On the biaxial strain in its plane required for a given maximum zone-centre phonon frequency without LO shift of SbAsTe2Se (single layer)

I searched for the biaxial strain in its plane that gives SbAsTe2Se (single layer) a maximum zone-centre phonon frequency without LO shift of 198 cm⁻¹, accepting a deviation of 1 cm⁻¹. All runs used PBE with VASP 6.6.1. Please keep in mind that only 0, +1.5, +3 and +6 % can be computed. Intermediate settings are not accessible.

At +1.5 %, the calculation gives 192 cm⁻¹. Because the result is too low and the trend is not yet known, I ran a second calculation at +6 %. The result was 173 cm⁻¹.

A straight line through the last two runs reaches the target at about +0.1 %. The nearest available setting is 0 %, which gave 198 cm⁻¹. The result is within the tolerance, which ends the search after three runs.

For reference, the table below lists all runs described above, in the order in which they were made.

\begin{tabular}{lr}
\hline
strain (\%) & max. phonon at Γ, no LO shift (cm⁻¹) \\
\hline
1.5 & 192 \\
6 & 173 \\
0 & 198 \\
\hline
\end{tabular}